Our goal: tune the biaxial strain in the (001) plane until the strain normal to the plane of Be2Si (antifluorite) comes to -0.658 %, to within 0.100 %. Each run is an RPBE+D3 calculation done in GPAW. The list of possible settings is short: -1, -0.5, +0.5 and +1 %. Nothing outside that list can be run.

A first run at -1 % gives 1.157 %.

The value so far is too high. We know that a crystal that is stretched in a plane usually gets thinner across it, so the next setting should be on the side this points to. That is +0.5 %, and it gives -0.632 %. This is close enough to -0.658 %, and we can stop after two runs.